### Crystals of space group Ibam: search by density

Among 15 crystals of space group Ibam, we look for a density of 6.6 g/cm³, within 0.2 g/cm³. One candidate at a time, MACE-MPA-0 calculations in MACE 0.3.16 give the density.

We start from the mean atomic mass, already known for all candidates:

```
candidate  mean atomic mass (u)
Ba2I2O                    108.9
ZnSnO3                     46.4
Sr2SBr2                    73.4
K2NaAlAs2                  46.3
CuAg3O2                    69.9
Rb2MnS2                    58.0
Cs2MnTe2                  115.2
Ba2ZnBi2                  151.6
Zr                         91.2
K2GeAs2                    60.1
ZnGeO3                     37.2
Na3AlP2                    26.3
Cs2MnS2                    77.0
Na2ZnO2                    28.7
K2MnS2                     39.5
```

For crystals of space group Ibam, earlier results link a higher mean atomic mass to a higher density in most cases, and we pick candidates accordingly.

1. We begin with ZnGeO3 and obtain a density of 4.2 g/cm³.
2. Since the value is too low, we try Cs2MnS2, which has a higher mean atomic mass (77.0 u). It gives 3.7 g/cm³.
3. The result for Cs2MnS2 runs against the rule of thumb, so other factors besides the mean atomic mass play a part. We need a higher result, so we take Ba2ZnBi2, with a higher mean atomic mass of 151.6 u. The calculation gives 6.5 g/cm³.

So this crystal is the one we look for, found after three runs.